A search among crystals that contain gold for a chosen net spin moment per atom

Using PBEsol in VASP, I calculated the net spin moment per atom for one candidate at a time, to find which of 8 crystals that contain gold reaches 1.130 μB within 0.040 μB. Earlier calculations provide the mean nearest-neighbour distance for all of the candidates, which I list here.

\begin{tabular}{lr}
\hline
candidate & mean nearest-neighbour distance (Å) \\
\hline
FeAu3 (C2/m) & 2.742 \\
Ni3Au (Cu3Au type) & 2.573 \\
ZnNiAuRh (F-43m) & 2.596 \\
VAuSeO (Pmm2) & 2.139 \\
SrEuAgAuAs2 (P3m1) & 2.799 \\
Nd2GaAu2Bi (P-6m2) & 2.879 \\
Mn2Ni3Au3 (P-4m2) & 2.628 \\
Mn2InAu (P4/mmm) & 2.727 \\
\hline
\end{tabular}

Earlier results for crystals that contain gold show that those with a larger mean nearest-neighbour distance mostly have a larger net spin moment per atom. I used this to guide the choice of candidates. Starting with Ni3Au, I obtained a net spin moment per atom of 0.401 μB. The result being too low, the next candidate was Nd2GaAu2Bi, which has a larger mean nearest-neighbour distance (2.879 Å). It gave 1.198 μB. From a linear estimate through the last two results, a mean nearest-neighbour distance of about 2.853 Å would be needed. The nearest candidate left was SrEuAgAuAs2, at 2.799 Å, giving 1.165 μB. This is the crystal sought. The search took three runs in total.